At which biaxial strain in the (001) plane does MgAlGaO4 (Imma) reach a band gap of 3.64 eV, within 0.02 eV? LDA calculations in CP2K 2026.2 answer this. Each structure was first relaxed with PBE. Only the settings -2, -1, 0, +1 and +2 % are available for runs.

First, at 0 %, the result is 3.53 eV. This is too low. To find the direction, a second run at +1 % gives 3.42 eV. A linear estimate puts the target at about -1.0 %, so -1 % is next and gives 3.64 eV. This matches 3.64 eV within the tolerance. The search ends after three runs.